Candidates among crystals that contain germanium with a prescribed mean nearest-neighbour distance

We sought, among 9 crystals that contain germanium, one with a mean nearest-neighbour distance of 2.448 Å, within 0.020 Å. The mean nearest-neighbour distance was calculated for one candidate at a time, using PBEsol in GPAW 26.7.0. The table below lists the known mean atomic mass of each candidate.

| candidate | structure | mean atomic mass (u) |
|---|---|---|
| WMoSi3Ge | Amm2 | 72.78 |
| Si3Ge4Pb | P3m1 | 72.75 |
| Ni2PtIrSi2Ge2 | Pm | 88.26 |
| TaV3Si3Ge | Pmm2 | 61.33 |
| LuNi2GeB2 | I4/mmm | 64.43 |
| YTaGe2 | Pmc2_1 | 103.78 |
| NbSi3Ge2C2 | Amm2 | 43.31 |
| Ir4Si3Ge | R3 | 115.72 |
| HfTiSiGe | Pmma | 81.77 |

Earlier results for crystals that contain germanium show that those with a higher mean atomic mass mostly have a larger mean nearest-neighbour distance, and this trend guided the choice of candidates.

With NbSi3Ge2C2 as the first candidate, the mean nearest-neighbour distance is 2.040 Å.

With the value below the target, we turned to HfTiSiGe, whose mean atomic mass is higher at 81.77 u, giving 2.622 Å.

Following the linear estimate of about 70.27 u for the mean atomic mass, the next candidate was Si3Ge4Pb (72.75 u), which yields 2.437 Å.

Since its value matches the target of 2.448 Å within the tolerance, this crystal is the one that was looked for.